The goal is to find the biaxial strain in the (001) plane at which the minimum direct gap for BiSbTe3 (P2_1/m) comes to 0.145 eV, within 0.005 eV. I ran PBE+D3(BJ) calculations in VASP at several settings. For reference, the setup only allows runs at -1, -0.5, 0 and +0.5 %.

The first run, at -1 %, gives 0.245 eV.

Since the first run used an extreme setting and its value was too high, the search can only move one way from there. The next run, with -0.5 %, gave 0.213 eV.

A straight-line fit to the last two runs points to about +0.56 %. The nearest setting is +0.5 %, with a result of 0.148 eV.

Good enough, as it's inside the tolerance, and the search ends there.